### A target ionisation energy among films with (110) faces

Using GPAW 26.7.0 at the HSE06@PBE level, we looked for a crystal among 11 films with (110) faces whose ionisation energy is 7.6 eV, within 0.1 eV, one calculation at a time. Before the calculations, the structures were relaxed using PBE.

The band gap of each candidate is already known from earlier calculations:

```
candidate	crystal structure	film	band gap (eV)
Na2BrF(110)	P4/mmm	14.0 Å	5.95
Si5Se2S8(110)	–	10 Å, Se at the surface	3.14
SiC(110)	zinc blende	15.4 Å, H-capped	2.61
GeSiC2(110)	I-42d	11.1 Å, H-capped	2.95
Pb2TeS(110)	P4/mmm	9.5 Å	0.61
InAgS2(110)	I-42d	4.2 Å	2.98
HfSnS4(110)	Imma	5.2 Å	2.12
BN(110)	zinc blende	9.0 Å	3.78
SnPbO2(110)	Imma	3.9 Å	2.22
SiGe2Sn(110)	I-42d	6.3 Å, H-capped	1.83
CsRbGeF6(110)	F-43m	9.5 Å	8.11
```

The choice is guided by earlier results for films with (110) faces: in these, a larger band gap usually comes with a higher ionisation energy.

1. The search starts with HfSnS4(110), giving 6.7 eV.
2. The value is too low, so the next candidate, Si5Se2S8(110), has a larger band gap (3.14 eV). It yields 7.0 eV.
3. A linear estimate from the last two points suggests a band gap near 5.18 eV. The closest remaining candidate is Na2BrF(110), at 5.95 eV, giving 7.8 eV.
4. The value is too high, so the next candidate, BN(110), has a smaller band gap (3.78 eV). It yields 7.6 eV.

So this is the one, and the search is complete after four runs.